The aim is to find, among 13 crystals that contain oxygen, one with a band gap of 8.16 eV, within 0.20 eV. Candidates are calculated one by one with PBE0 in PySCF. Before these calculations, each structure was relaxed with PBEsol.

Each candidate's mean atomic mass, known beforehand, is given below.

```
candidate,structure,mean atomic mass (u)
ScBiO3,P3m1,60.4
TiO2,rutile,26.6
TiSiO4,F-43m,23.3
SiO2,rutile,20.0
BaTiO3,cubic perovskite,46.6
SnTeO4,Cmmm,51.7
BaSnO3,cubic perovskite,60.8
LiInO2,P6_3/mmc,38.4
ZrHfO4,Cmmm,55.6
Ca3SnO,Pm-3m,51.0
HfSnO4,Cmmm,60.2
TiSiO4,Cmmm,23.3
Ag2O,Pn-3m,77.2
```

Earlier results for crystals that contain oxygen show that those with a higher mean atomic mass mostly have a smaller band gap. This guides the choice of candidate. The search starts with LiInO2, which gives 3.84 eV. The last result is too low. A lower mean atomic mass points to SiO2 (20.0 u), which gives 8.06 eV. A match. Search finished after two runs.